The question was which of 10 sodium-doped crystals that contain oxygen reaches a maximum gap near the Fermi level of 3.32 eV within 0.10 eV, and we answered it by calculating one candidate at a time with PBE in VASP.

For each candidate the change in volume per atom is already known from earlier calculations:

```
candidate   crystal structure                      defect  change in volume (%)
Li2HfWO6                   R3  Na-doped, cell of 40 atoms                   2.2
Li3PO4                 Pmn2_1  Na-doped, cell of 32 atoms                   2.9
SrTi2PbO6                P4mm  Na-doped, cell of 40 atoms                   7.3
LiNbO3                    R3c  Na-doped, cell of 40 atoms                   2.1
SrTiO3       cubic perovskite  Na-doped, cell of 40 atoms                  -0.4
MgAl2O4                spinel  Na-doped, cell of 28 atoms                   2.3
Cu5Ag3O4                 P2/m  Na-doped, cell of 24 atoms                   0.4
Mg2Al3GaO8               C2/m  Na-doped, cell of 28 atoms                   1.7
LiAlO2               P4_12_12  Na-doped, cell of 32 atoms                   2.8
Rb2Sn2O3                 R-3m  Na-doped, cell of 28 atoms                  -0.3
```

For sodium-doped crystals that contain oxygen, earlier results show a larger maximum gap near the Fermi level mostly where the change in volume per atom is larger, so this trend guides the search.

Starting with Na-doped MgAl2O4, we obtain 4.56 eV.

This is too high, so we turned to a crystal with a smaller change in volume per atom: Na-doped Cu5Ag3O4, whose change in volume per atom is 0.4 %, gives 0.45 eV.

Joining the last two results by a straight line suggests a change in volume per atom of roughly 1.7 %. The closest remaining candidate is Na-doped Mg2Al3GaO8, at 1.7 %, which yields 3.36 eV.

This lies within the tolerance around the target of 3.32 eV, so this crystal is the one sought, found after three runs.